Which of 11 crystals with the wurtzite structure has a minimum optical phonon frequency of 84 cm⁻¹, within 9 cm⁻¹? To answer this, the minimum optical phonon frequency of one candidate after another is calculated with PW91 in SIESTA 5.4.2. The table below gives the mean nearest-neighbour distance of each candidate, taken from earlier calculations.

| candidate | mean nearest-neighbour distance (Å) |
|---|---|
| ZnSe | 2.4752 |
| ZnS | 2.3500 |
| CuCl | 2.3568 |
| BN | 1.5707 |
| CdSe | 2.6671 |
| ZnTe | 2.6648 |
| GaN | 1.9734 |
| SiC | 1.9017 |
| InSb | 2.8795 |
| AlN | 1.9053 |
| AlSb | 2.7044 |

In earlier results for crystals with the wurtzite structure, candidates with a larger mean nearest-neighbour distance have mostly had a lower minimum optical phonon frequency. This is used here to narrow the choice. The search starts with AlSb. Its calculated minimum optical phonon frequency is 48 cm⁻¹. As the result falls short of the target, we turn to a crystal with a smaller mean nearest-neighbour distance, namely ZnTe (2.6648 Å), which yields 45 cm⁻¹. The result for ZnTe moved away from the target, contrary to the rule of thumb, so the mean nearest-neighbour distance is evidently not all that counts. The search continues. As the result falls short of the target, we turn to a crystal with a smaller mean nearest-neighbour distance, namely ZnSe (2.4752 Å), which yields 59 cm⁻¹. To raise the value toward the target, we move to a smaller mean nearest-neighbour distance with CuCl, whose mean nearest-neighbour distance is 2.3568 Å. Its result is 46 cm⁻¹. Against the rule of thumb, CuCl gave a value further from the target. The mean nearest-neighbour distance alone does not decide the outcome, and the search goes on. Since the last result is too low, ZnS is chosen next for its smaller mean nearest-neighbour distance of 2.3500 Å. The calculation gives 84 cm⁻¹. This crystal meets the requirement, and the search is complete after five runs.